Tuning the volume per atom of Ti5Se4 (I4/m) by pressure

At which pressure does the volume per atom of Ti5Se4 (I4/m) come to 16.916 Å³, within 0.060 Å³? We answer this with calculations using r2SCAN in the unnamed plane-wave code. Runs are possible only at 0, 2.5, 5 and 7.5 GPa, and the search therefore stays within this set.

We start at 0 GPa and obtain 18.199 Å³. So far the value is too high. We know that pressure lowers the volume per atom. The next run therefore uses 5 GPa and returns 17.321 Å³. A straight line through the last two runs reaches the target at about 7.3 GPa. The nearest available setting is 7.5 GPa, and it gives 16.955 Å³. The value falls within the tolerance. We stop the search.